The goal is a Young's modulus of 90.4 GPa, within 6.0 GPa, and the candidates are 11 crystals of space group Pm-3m. Calculations with PBEsol in VASP are done for one candidate at a time.

For each candidate, the mean nearest-neighbour distance has been calculated before. These values are collected in the table below.

```
candidate  mean nearest-neighbour distance (Å)
Na3AgBr4                                2.9165
Ba3SrTe4                                3.4357
CaMg3Se4                                2.7883
SrCa3O4                                 2.4407
K4I3Br                                  3.4594
Mg8Ge3Pb                                2.7916
Y3MgN                                   2.6104
Y3MgO                                   2.5867
CaMg3O4                                 2.1997
As                                      2.6936
CaMg3S4                                 2.6589
```

The selection is guided by a trend seen in earlier results for crystals of space group Pm-3m: a larger mean nearest-neighbour distance mostly comes with a lower Young's modulus.

Starting with Na3AgBr4, the calculated Young's modulus is 33.1 GPa. That is too low. A candidate with a smaller mean nearest-neighbour distance is needed, so Y3MgO (2.5867 Å) comes next and gives 123.3 GPa. From the last two results, a straight line reaches the target at a mean nearest-neighbour distance of roughly 2.7070 Å. The remaining candidate closest to this is As, at 2.6936 Å, and it gives 104.6 GPa. A straight line through the last two results puts the target at a mean nearest-neighbour distance of about 2.7748 Å. Of the candidates left, CaMg3Se4 comes nearest, at 2.7883 Å, and it gives 98.6 GPa. A linear estimate puts the target at a mean nearest-neighbour distance of about 2.9177 Å. Of the remaining crystals, Mg8Ge3Pb comes closest with 2.7916 Å, and its calculation gives 89.3 GPa. The result lies within the tolerance, which makes this the crystal the search set out to find.